Our task is to find the biaxial strain in the (001) plane at which HfSiSn2O8 (Pmmm) has a band gap of 1.48 eV, within 0.03 eV. We shall do this by running PBE calculations in CP2K 2026.2. Before these calculations, the crystal structures were relaxed with a different method, r2SCAN. We are limited to a fixed set of settings here, namely -2, -1, 0, +1 and +2 %, so no other values can be chosen.

A first run at 0 % returns 1.58 eV.

This is above the target. To see which way to move, we need a second run, so we try −1 % and get 1.72 eV.

The last two runs define a straight line, which crosses the target near +0.7 %. The closest setting on offer is +1 %. It gives 1.43 eV.

The settings 0 % and +1 % are neighbours, and the target of 1.48 eV lies between their results, but neither result is within the tolerance. The closest is +1 %, with 1.43 eV. A straight line between the two results would reach the target at about +0.7 %.